### Screening crystals of space group C2 by band gap

This section looks for a band gap of 1.99 eV among 12 crystals of space group C2, with a tolerance of 0.20 eV. Calculations use PBE in GPAW and are done one by one. All structures had first been relaxed using PBEsol.

The candidates and their known mean atomic mass are listed here.

```
candidate	mean atomic mass (u)
Ge2SnO6	40.00
BaSrGa4Te8	108.90
TiWSi2Ge2	72.19
Ge2SeS3	53.40
Si2GeSnO8	31.29
BaLaBiCl8	69.89
Sc2GeTe2Se2	82.24
Si3PbO8	34.95
LuScSi2O7	35.28
Si3SnO8	27.58
ZrHfSe2S2	81.96
Si2GeO6	24.98
```

Earlier data on crystals of space group C2 show a trend. A higher mean atomic mass mostly comes with a smaller band gap.

The search begins with LuScSi2O7. The calculated band gap is 4.75 eV. This is too high. A crystal with a higher mean atomic mass is next: ZrHfSe2S2, with 81.96 u. It gives 1.66 eV. A linear estimate from the last two results gives a mean atomic mass of about 76.97 u. The closest remaining candidate is TiWSi2Ge2 (72.19 u), which gives 0.00 eV. For TiWSi2Ge2, the value moved the wrong way. The mean atomic mass is therefore not the only factor. The search goes on. To bring the value up, a crystal with a lower mean atomic mass is chosen. This is Ge2SnO6 (40.00 u), which gives 2.67 eV. Linear estimate: a mean atomic mass of about 48.20 u. Nearest candidate left: Ge2SeS3, with 53.40 u. Result: 2.04 eV. This meets the target of 1.99 eV. The search ends here.